Task: find the biaxial strain in the (010) plane at which the density of Hg2SeS (Cm) reaches 7.840 g/cm³, within 0.010 g/cm³. We answer this with Stillinger-Weber calculations in LAMMPS. The available settings are 0, +0.8, +1.6 and +2.4 %. No other values can be used.

The first run is at +1.6 %. It gives 7.873 g/cm³. The value so far is too high. Since stretching a crystal usually lowers its density, we move to +2.4 %. It gives 7.811 g/cm³. The target 7.840 g/cm³ lies between the results for +1.6 % and +2.4 %. These two settings are neighbours. Neither result is within the tolerance. The closest is +2.4 %, with 7.811 g/cm³. A straight line between the two results reaches the target at about +2.03 %.